### Finding the number of layers that gives HfSe2 (CdI2 type) a set band gap

At which number of layers would the band gap of HfSe2 (CdI2 type) come to 0.688 eV, within 0.009 eV? We answered this with r2SCAN runs in GPAW 26.7.0. All structures had first been relaxed with PBE+D3(BJ). The search was limited to the settings for which runs were possible, namely 1, 2, 3 and 4 layers.

The first run, at 3 layers, gave 0.712 eV. Too high, with no direction known from one run: the next run was at 1 layer and gave 0.859 eV. Since the step had gone in the wrong direction, we tried 4 layers on the other side and obtained 0.689 eV. That result lay close enough to the target of 0.688 eV, so no further runs were made.